The volume per atom of Si5Ge5Pb2 (P3m1) should come to 23.59 Å³, give or take 0.05 Å³. We vary the biaxial strain in the (0001) plane and compute the volume per atom with PBEsol in the unnamed plane-wave code. The search is limited to -1.6, -0.8, 0, +0.8 and +1.6 %. Runs at other settings are not possible.

The first run, at +0.8 %, gives 24.39 Å³. So far the result is too high. We know that stretching a crystal usually gives it more volume. This points to 0 %, which gives 24.11 Å³. A straight line through the last two points gives about −1.49 %. The nearest available setting is −1.6 %. It yields 23.60 Å³. This is within the tolerance, so the search ends.